There are 12 crystals of four elements to choose from. We look for one with an effective electron mass of 0.357 mₑ, within 0.030 mₑ. The effective electron mass is calculated with PBEsol in the unnamed plane-wave code, one candidate at a time. Previous calculations provide the minimum direct gap for all candidates. They are listed in the following table.

```
candidate	minimum direct gap (eV)
Y2Al2InN5 (R3m)	1.3
Sc2AlBiO6 (P-6m2)	2.1
Sc2InBN4 (R-3m)	1.9
LaAl2BiO6 (P-3m1)	2.5
AlGa2In3P6 (Cm)	1.1
TiPbBi2O6 (Pmm2)	1.6
LiTaTeO6 (Imma)	2.9
Zn2SiGeP4 (I-4)	1.3
Mg2ZnC3N6 (C2/m)	3.2
LuYTa2O8 (C2)	4.1
MgHfAl2O6 (R3)	5.1
CsKNb2O6 (R3m)	2.6
```

Earlier data on crystals of four elements help here. In these, the effective electron mass is mostly larger where the minimum direct gap is larger. This tells us which candidate to try.

1. First comes LaAl2BiO6. The calculated effective electron mass is 0.457 mₑ.
2. The last result is too high. We therefore try Sc2AlBiO6, whose minimum direct gap of 2.1 eV is smaller. This gives 0.676 mₑ.
3. Here the rule of thumb does not hold. The result for Sc2AlBiO6 went the wrong way. The minimum direct gap is not the only thing that counts. We try further candidates. We are above the target. Next is AlGa2In3P6, with a smaller minimum direct gap of 1.1 eV. Its result is 0.159 mₑ.
4. By a straight line through the last two results, we need a minimum direct gap of about 1.5 eV. TiPbBi2O6 has 1.6 eV, the nearest value left. Its result is 0.549 mₑ.
5. The result is above the target. The next candidate should have a smaller minimum direct gap. We take Y2Al2InN5, whose minimum direct gap is 1.3 eV. It gives 0.369 mₑ.

This crystal meets the tolerance. The search ends after five runs.